### Pressure needed for a chosen mean nearest-neighbour distance in NiAg5Sn2 (Pmm2)

We look for the pressure at which NiAg5Sn2 (Pmm2) has a mean nearest-neighbour distance of 2.7356 Å. A deviation of up to 0.0030 Å is accepted. Each run is an LDA calculation with VASP. The list of possible settings is fixed: 0, 3, 6, 9 and 12 GPa. Runs at other settings are not possible.

We start at 0 GPa. The result is 2.7672 Å. The search stands at a value that is too high. It is known that pressure usually brings the atoms closer together. Following that, the next setting is 3 GPa. It gives 2.7494 Å. From a linear estimate, the target lies at about 5.3 GPa. We pick 6 GPa, the nearest available setting, and get 2.7339 Å. This value is close enough to the target of 2.7356 Å. The search took three runs.